# Matching a required isotopically pure lattice thermal conductivity at 300 K within a set of crystals that contain lithium

Calculations with PET-OMAD-S in UPET 0.3.1 were run on one candidate at a time to find which of 13 crystals that contain lithium had an isotopically pure lattice thermal conductivity at 300 K of 10 W/(m K), within 1 W/(m K). For each candidate, the mean atomic mass was known beforehand:

\begin{tabular}{lrr}
\hline
candidate & structure & mean atomic mass (u) \\
\hline
KLiZnTe2 & I-4m2 & 73.3 \\
CaLi2SiO4 & I-42m & 18.3 \\
LiCoO2 & R-3m & 24.5 \\
Li2S & antifluorite & 15.3 \\
CsLiTe & P4/nmm & 89.1 \\
KLiMgTe2 & I-4m2 & 65.1 \\
LiSiBO4 & I-4 & 15.7 \\
CsLiS & P4/nmm & 57.3 \\
Li2Se & antifluorite & 31.0 \\
CaLi2GeO4 & I-42m & 23.8 \\
Li2O & antifluorite & 10.0 \\
KLiCdTe2 & I-4m2 & 82.7 \\
KLiTe & P4/nmm & 57.9 \\
\hline
\end{tabular}

Among crystals that contain lithium, a higher mean atomic mass had mostly gone with a lower isotopically pure lattice thermal conductivity at 300 K in earlier results, and the choice was guided by this.

Starting with KLiZnTe2, the result was 1 W/(m K). The result was below the target, so the next candidate had a lower mean atomic mass. This was CsLiS (57.3 u), which gave 2 W/(m K). To bring the value up toward the target, Li2Se was taken next for its lower mean atomic mass of 31.0 u. The result was 10 W/(m K). The tolerance was met with this crystal, and the search ended.